# Target density for ZrWMo4N6 (P3m1), varying the pressure

For ZrWMo4N6 (P3m1), the pressure is varied until the density is 10.106 g/cm³ within 0.010 g/cm³. Each run is a PET-OMat-S calculation in UPET 0.3.1. Runs are possible only at 0, 2, 4 and 8 GPa.

Starting at 0 GPa: 9.859 g/cm³. Current result too low, and pressure raises the density, so the search moves to 2 GPa. Result: 9.922 g/cm³. Drawing a straight line through the last two results puts the target near 7.8 GPa. Next run at 8 GPa, the nearest available, gives 10.101 g/cm³. This is within the tolerance, so the search ends.